**Looking through crystals of space group I-42d for a given minimum optical phonon frequency**

Among 13 crystals of space group I-42d, one is sought whose minimum optical phonon frequency is 28.7 cm⁻¹ within 4.0 cm⁻¹. Calculations with PET-MAD-S 1.6 in UPET are run on one candidate after another.

The mean atomic mass of each candidate is known in advance and listed here.

| candidate | mean atomic mass (u) |
|---|---|
| LiGaS2 | 35.20 |
| BSi2As | 35.48 |
| Ga2GeTe | 84.92 |
| AgBSe2 | 69.16 |
| AgBO2 | 37.67 |
| NaGaS2 | 39.21 |
| AlAgSe2 | 73.20 |
| Hf2GeN4 | 69.38 |
| Cu2TeS | 71.69 |
| AlAgTe2 | 97.51 |
| CuInS2 | 60.62 |
| AgInTe2 | 119.47 |
| CuSbN2 | 53.33 |

The choice is guided by earlier results for crystals of space group I-42d. There, crystals with a higher mean atomic mass mostly had a lower minimum optical phonon frequency. The search opens with NaGaS2, whose minimum optical phonon frequency is 88.0 cm⁻¹. The last result sits above the target. Next comes AlAgSe2, with its higher mean atomic mass of 73.20 u, and it gives 35.3 cm⁻¹. That is above the target. A crystal with a higher mean atomic mass should help, so Ga2GeTe (84.92 u) is next, giving 63.9 cm⁻¹. Against the rule of thumb, Ga2GeTe ends up further from the target. The mean atomic mass is not the only thing that matters here. Since the result is too high, we turn to AlAgTe2, which has a higher mean atomic mass (97.51 u). It gives 35.9 cm⁻¹. Since the result is too high, we turn to AgInTe2, which has a higher mean atomic mass (119.47 u). It gives 27.1 cm⁻¹. That fits the target of 28.7 cm⁻¹. The crystal is found after five runs.